We ask at which thickness of a film with (11-20) faces the band gap of Zn3CdSe2S2 (P3m1) reaches 2.509 eV within 0.040 eV, and answer this with PBE calculations in the unnamed code. We compute this quantity only at 4, 6, 8 and 10 Å.

Starting at 6 Å, we obtain a value of 2.064 eV. A second run at 4 Å gives 2.497 eV. It is needed because the first value is too low and one run does not show which way to move. The result meets the tolerance, and no further runs are needed.